## Finding the biaxial strain in the (001) plane that gives Ni3RuSiGe3 (Pm) a chosen strain normal to the plane

At what biaxial strain in the (001) plane does the strain normal to the plane of Ni3RuSiGe3 (Pm) reach -2.3 %, within 0.2 %? Calculations with PBE in SIESTA answer this. Runs are possible only at -2.4, -1.2, +1.2 and +2.4 %.

Start at +1.2 %. This gives -1.1 %.

Current value: too high. Because a crystal that is stretched in a plane usually gets thinner across it, we move to +2.4 %. Result: -2.2 %. That is within the tolerance, so no further run is needed. Total: two runs.